I looked for a band gap of 0.74 eV, within 0.10 eV, among 13 crystals of four elements. Each candidate was calculated in turn, using PBE+D3 in GPAW 26.7.0. The structures were relaxed first, with r2SCAN. These calculations used them as they were.

Here are the candidates with their known mean atomic masses:

| candidate | structure | mean atomic mass (u) |
|---|---|---|
| BiSbTe2Se | Imm2 | 133 |
| AlGa2In2As5 | Cm | 77 |
| CaMg2CdSe4 | Cm | 65 |
| Si2GeSnO8 | Immm | 31 |
| BeCdSn2P4 | I-4 | 60 |
| Ga4In4As3P5 | Amm2 | 70 |
| Al5Ga3Sb2As6 | Cm | 65 |
| Al2GaSb2As | Imm2 | 74 |
| GaInAg2Se4 | I-4 | 90 |
| Al2In4Sb3N3 | Cm | 77 |
| Mg2SiGeO6 | Cc | 25 |
| Zn2CdHgS4 | P3m1 | 72 |
| Al5Ga3Sb7As | P1 | 79 |

For crystals of four elements, earlier results show a clear trend. A higher mean atomic mass usually means a smaller band gap. So I picked candidates with that in mind.

Al2GaSb2As came first, with a result of 0.58 eV. Too low. Next was Ga4In4As3P5, with a lower mean atomic mass of 70 u. The result was 0.57 eV. With Ga4In4As3P5 the result moved the wrong way. So mean atomic mass isn't the only factor. I continued from there. Since the value is too low, I move to Al5Ga3Sb2As6, whose mean atomic mass is lower at 65 u. The result is 0.73 eV. This one fits, so I stopped here.